Problem: for TiV3O8 (P2/m), which pressure brings the lattice parameter a to 4.52 Å within 0.01 Å? Each trial is a PET-OMat-S calculation in UPET. The search is restricted to 0, 5, 10 and 15 GPa, since no other settings can be run.

We begin at 0 GPa and obtain 4.55 Å.
With the value too high and given that pressure usually shortens the lattice parameters, the search moves to 10 GPa. Result: 4.48 Å.
Drawing a straight line through the last two points puts the target near 4.3 GPa. We run the nearest setting, 5 GPa, and get 4.52 Å.
The result meets the target 4.52 Å within the tolerance, so no further run is needed.